At what biaxial strain in the (10-10) plane does the band gap of ScAlN2 (R-3m) come to 0.79 eV, within 0.01 eV? I answered this with rev-vdW-DF2 calculations in CP2K 2026.2. Only a fixed set of settings was available for the calculations, namely -1, -0.5, 0, +0.5 and +1 %, so the answer has to be one of these.

I started at 0 %, which gives 0.77 eV. This is too low. One result is not enough to tell which way to move, so a second run was done at +0.5 %, and it gives 0.79 eV. As this falls within the tolerance, no further runs were needed.